This search finds the biaxial strain in the (001) plane for which SrCaTi2O6 (Amm2) reaches a minimum direct gap of 2.92 eV, with a tolerance of 0.02 eV. Runs use r2SCAN+D3(BJ)-ATM in the unnamed plane-wave code. The available settings are limited to -3, -2, -1 and 0 %. No other values can be run.

Starting at 0 % gives 2.81 eV. The opening run at the end of the available range fell short of the target. With one side excluded, -2 % is tried next. It gives 2.97 eV. A linear estimate from the last two runs puts the target at about -1.4 %. The run at -1 %, the closest setting, gives 2.89 eV. Look at -2 % and -1 %. No other setting lies between them. The target of 2.92 eV falls between their results. But both results miss the tolerance. So the search ends with -1 % as the closest, at 2.89 eV. Drawing a straight line between the two results gives about -1.4 %.

For reference, the runs described above are tabulated below in chronological order.

```
strain (%),minimum direct gap (eV)
0,2.81
-2,2.97
-1,2.89
```